# Screening crystals of space group R3m that contain phosphorus for a target density

One candidate at a time, the density of 15 crystals of space group R3m that contain phosphorus is calculated with PBEsol in VASP until one lies within 0.1 g/cm³ of 8.1 g/cm³. Each candidate's mean atomic mass, known beforehand, appears in the table below.

```
candidate,mean atomic mass (u)
AlInAsP,61.92
B5P2N3,15.80
AlIn3Bi2P2,106.42
Al2Ga3P5,41.80
TlAuP2,115.82
Ga4AsP3,55.84
In4BiSbP2,106.50
Ga7SbAs5P,72.53
Al6InSb5P2,67.68
AlGa2InP4,50.64
Fe3PO7,28.23
InBPN,42.65
ZnInPTe,84.69
Ga8As5P3,64.08
In5Sb2As2P,99.84
```

Among crystals of space group R3m that contain phosphorus, a higher mean atomic mass has mostly gone with a higher density in earlier results. The choice of candidates follows this trend.

1. A first calculation, for AlGa2InP4, yields a density of 3.9 g/cm³.
2. With the result too low, TlAuP2 is chosen for its higher mean atomic mass of 115.82 u. It yields 8.1 g/cm³.

This crystal is the one the search was looking for, found after two runs.